Task: find the share of Na replaced by Ag at which the lattice parameter a of Na2CO3 (P6_3/mmc) reaches 5.2164 Å, within 0.0060 Å. Calculations with PBEsol+D3 in SIESTA answer this. At 0, 25, 50, 75 and 100 % a run is possible, and at no other setting.

The first run, at 50 %, gives 5.2012 Å. That is too low. One run cannot show which way to go, so a second one follows at 0 %. It gives 5.2364 Å. A straight line through the last two runs reaches the target near 28 %. The nearest available setting is 25 %, which gives 5.2167 Å. This lies within the tolerance. Done in three runs.

The table gives every run, in order of execution.

| share replaced (%) | a (Å) |
|---|---|
| 50 | 5.2012 |
| 0 | 5.2364 |
| 25 | 5.2167 |